For a set of 13 crystals that contain sulfur, a candidate with a band gap of 0.62 eV, within 0.07 eV, was sought. The calculations were performed with Quantum ESPRESSO 7.5 and WC, one candidate at a time. All calculations were performed on geometries previously relaxed with PBEsol. The following table gives the known mean atomic mass for each candidate.

```
candidate       structure  mean atomic mass (u)
ScAl2InS6              R3                  40.6
RbScS2               R-3m                  48.6
Zn3Hg2Te3S2            Cm                 104.4
CaMoSO2            P4/mmm                  40.0
ZnS              P6_3/mmc                  48.7
Hg4TeSe2S           P-42m                 140.0
Be2Cd3TeS4          I-4m2                  61.1
Mg3Zn3Hg4Te6S4         Pm                  98.3
CdS                P6_3mc                  72.2
Zn3Hg2SeS4            R3m                  80.5
Zn2SeS             Pmn2_1                  60.4
Mn2CrS3              C2/m                  43.0
Hg5Se2S3             R-3m                 125.7
```

For crystals that contain sulfur, earlier results indicate that the band gap is mostly smaller when the mean atomic mass is higher. This relation was applied in selecting the candidates.

The first candidate was Zn3Hg2SeS4, for which a band gap of 0.00 eV was obtained.

As the value was too low, ZnS was taken next because of its lower mean atomic mass of 48.7 u. A value of 1.54 eV was obtained.

Fitting a straight line to the last two results pointed to a mean atomic mass of about 67.7 u. Next was CdS (P6_3mc), with 72.2 u, the nearest available. Result: 0.97 eV.

The search was ended without a match after three runs. From the results obtained and the rule used to guide the search, the wanted crystal would be expected to have a mean atomic mass between 72.2 u and 80.5 u, but none of the untried candidates falls within this interval. The closest value was found for CdS (P6_3mc), at 0.97 eV.